**Tuning the lattice parameter b of In2TeSe (single layer) through the share of In replaced by Al**

Which share of In replaced by Al brings the lattice parameter b of In2TeSe (single layer) to 20.1770 Å, give or take 0.0600 Å? Runs with PBEsol in GPAW settle it. The available runs cover 0, 16.7, 50, 83.3 and 100 % and nothing in between.

The first run, at 16.7 %, gives 21.1460 Å. The value is above the target. One point gives no direction, so we try 0 % next and get 21.3910 Å. Treating the change between the last two runs as linear, we expect the target near 83 %. The run at 83.3 %, the nearest available, gives 20.3956 Å. The direction was right, but the step was too short. A run at 100 %, further along, yields 20.1612 Å. The value meets the target of 20.1770 Å within the tolerance. The search is complete after four runs.